Using r2SCAN in GPAW, we search for the share of Cl replaced by I that brings the maximum atomic spin moment of Cr2Br3Cl3 (single layer) to 2.816 μB, accepting any result within 0.005 μB. The calculations can be done at 0, 33.3, 66.7 and 100 % and at no other settings.

The search begins at 100 %, with a result of 2.918 μB. The first run already used the setting at the end of the range, and its value came out too high. Only settings on one side remain, so the next run used 33.3 %, which gave 2.848 μB. A straight line through the last two runs reaches the target at about 3 %. The nearest setting available is 0 %, and it gives 2.819 μB. That meets the target of 2.816 μB within the tolerance, which ends the search after three runs.